**A target net spin moment per atom among crystals of space group P6_3/mmc**

The search covers 15 crystals of space group P6_3/mmc. The target is a net spin moment per atom of 5.329 μB with a tolerance of 0.100 μB, and each candidate is calculated singly with PBE+U in VASP. The starting point is the volume per atom of each candidate, taken from earlier calculations. The table lists them.

| candidate | volume per atom (Å³) |
|---|---|
| K3Eu2AuAs2 | 34.1 |
| Gd10Cd3Rh | 29.5 |
| K3MnZn2F9 | 15.2 |
| Gd3GaNi2Pd6 | 17.9 |
| LiNi2AgO4 | 11.3 |
| MnHgO2 | 14.5 |
| Cs3MnCo2F9 | 16.9 |
| Ba3MnMo2O9 | 14.4 |
| Cs3MnNi2F9 | 16.5 |
| GdNi2Ge | 15.8 |
| Cs2RbFe2F9 | 19.0 |
| K3Cr2F9 | 16.0 |
| CsRb2Mn2F9 | 18.5 |
| Gd2Ga3Ir | 19.4 |
| EuZnP | 22.0 |

Among crystals of space group P6_3/mmc, the volume per atom and the net spin moment per atom mostly rise together, according to earlier results. The search uses this relation. The search starts with Gd2Ga3Ir, which gives 2.434 μB. The value falls short of the target, so the search moves to a larger volume per atom. The next candidate, Gd10Cd3Rh, has 29.5 Å³. It yields 5.373 μB. This is the crystal that was looked for. No further candidate needs to be examined.